# Finding the right biaxial strain in the (001) plane for the in-plane stress of CuAgHgI4 (P222)

In this part we want to find the biaxial strain in the (001) plane at which the in-plane stress of CuAgHgI4 (P222) reaches 0.53 GPa, within 0.06 GPa. To answer this we ran calculations with GFN1-xTB in tblite 0.8.0. The calculations could be done at -2, -1, +1 and +2 % only.

At −1 %, the result is −0.30 GPa. Since more stretching needs more tensile stress and our value was too low, it made sense to try +1 % next. That run gave 0.29 GPa. Following a straight line through the two latest points, the target should be at roughly +1.8 %. At +2 %, the closest setting available, we get 0.57 GPa. That is within the tolerance, so the search stops here.